## InF3 (ReO3 type): density as controlled by biaxial strain in the (001) plane

Target: a density of 4.29 g/cm³ ± 0.01 g/cm³ for InF3 (ReO3 type). The setting varied is biaxial strain in the (001) plane, and each run is an LDA calculation in SIESTA 5.4.2. The available settings are limited to -3.6, -2.4, -1.2 and 0 %.

The first run, at 0 %, gives 4.10 g/cm³. The value so far is too low. Since stretching a crystal usually lowers its density, the next run used −1.2 %, which gave 4.19 g/cm³. From a linear estimate the target should lie at roughly −2.5 %. The run is made at −2.4 %, the closest available setting, and returns 4.29 g/cm³. The value is accepted, being within the tolerance, and the search ends.